Calculations with VASP at the PBE level are applied to 11 crystals of the CsCl type, one at a time, to find a crystal whose maximum zone-centre phonon frequency without LO shift is 180 cm⁻¹ within 8 cm⁻¹. For each of the candidates, the bulk modulus has already been calculated in earlier work, and these values are collected in the table below.

```
candidate	bulk modulus (GPa)
SrCd	24
AlPt	186
AlCo	179
AlPd	156
MnZn	97
AlNi	159
MnCd	71
NbMo	217
ZnAu	117
FeRh	197
SrTl	25
```

Among crystals of the CsCl type, earlier results indicate that a higher bulk modulus mostly goes together with a higher maximum zone-centre phonon frequency without LO shift, which served as a guide in selecting the next candidate.

Beginning with NbMo, one obtains a maximum zone-centre phonon frequency without LO shift of 249 cm⁻¹. Too high a result leads next to AlPd, whose bulk modulus of 156 GPa is lower, and the calculation gives 224 cm⁻¹. A straight line through the last two results puts the target at a bulk modulus of about 49 GPa. Of the remaining candidates, MnCd comes nearest with 71 GPa, and it gives 172 cm⁻¹. The crystal thus satisfies the requirement, and the search concluded after three runs.